Among 13 films that contain calcium we look for a crystal whose ionisation energy is 5.10 eV to within 0.10 eV. Each candidate is calculated separately with HSE06, using VASP 6.6.1. All calculations used structures previously relaxed with PBEsol.

Earlier calculations have already determined the band gap of each candidate. These values are listed here.

```
candidate,crystal structure,film,band gap (eV)
Sr2Ca2H7F(010),–,"14 Å, F at the surface",3.46
CaLiGaAs2(11-20),P3m1,8.3 Å,1.30
Sr2Ca2H7Br(010),–,"14 Å, Br at the surface",4.23
Rb2CaH3Cl(001),–,"15 Å, Cl at the surface",4.77
SrCaPBr(110),P4/mmm,12.3 Å,1.18
CaF2(111),fluorite,15.6 Å,8.59
Ca3AsN(001),Pnma,13.3 Å,0.95
CaMgTe2(11-20),P3m1,9.5 Å,3.33
Ca2MgO3(001),–,"14 Å, Mg at the surface",4.37
Ca2SF2(11-20),–,"10 Å, Ca at the surface",3.96
Ca6Pb4S5F10(11-20),–,"10 Å, Pb at the surface",3.14
SrCaAl4Si4(11-20),–,"8 Å, Sr at the surface",0.70
SrCa2O3(001),–,"14 Å, Sr at the surface",2.82
```

Earlier results for films that contain calcium show that those with a larger band gap mostly have a higher ionisation energy. This guides the choice of candidates. The calculation for SrCaPBr(110), the first candidate, gives an ionisation energy of 3.66 eV. This is too low, so a crystal with a larger band gap is taken next: SrCa2O3(001), with 2.82 eV. It gives 3.90 eV. Since the value falls short of the target, we turn to a crystal with a larger band gap, Ca2MgO3(001) (4.37 eV). Its result is 6.63 eV. Joining the last two results by a straight line gives a band gap of about 3.50 eV for the target. Among those left, Sr2Ca2H7F(010) is closest, at 3.46 eV, and it gives 4.43 eV. The last two points, taken on a straight line, give about 3.74 eV as the band gap for the target. The nearest remaining crystal is Ca2SF2(11-20), at 3.96 eV, and it yields 5.23 eV. In all, five runs were made, with 5.10 eV as the aim. The results and the guiding rule narrow the band gap of the wanted crystal to the range from 3.46 eV to 3.96 eV. No candidate still untried lies in this range, so the search closes without a match. The best result was Ca2SF2(11-20)'s, at 5.23 eV.